At which pressure does the maximum zone-centre phonon frequency without LO shift of PdTe2 (CdI2 type) reach 193.4 cm⁻¹, within 1.0 cm⁻¹? I answer this question with calculations using PET-MAD-S 1.6 in UPET 0.3.1. Calculations are available only at the following settings: 0, 2, 4, 6 and 8 GPa.

A first calculation at 0 GPa yields 176.5 cm⁻¹. I began at one end of the range of settings, and the result there was too low. All remaining candidates lie on the opposite side, so the second run uses 2 GPa. It gives 180.8 cm⁻¹. The straight line through the previous two results meets the target near 7.9 GPa. I chose 8 GPa as the closest setting and obtained 196.6 cm⁻¹. On a linear estimate from the last two runs, the target lies at about 6.8 GPa. The next run was therefore at 6 GPa, which is as close as the settings allow, and it gives 191.2 cm⁻¹. The closest I can get is 6 GPa, which gives 191.2 cm⁻¹. The target of 193.4 cm⁻¹ lies between the results for 6 GPa and 8 GPa, neighbouring settings with no other available setting between them, and neither is within the tolerance. Joining the two results by a straight line, I find the target at about 6.8 GPa.

The table below lists all the runs described above, in the order in which I made them.

| pressure (GPa) | max. phonon at Γ, no LO shift (cm⁻¹) |
|---|---|
| 0 | 176.5 |
| 2 | 180.8 |
| 8 | 196.6 |
| 6 | 191.2 |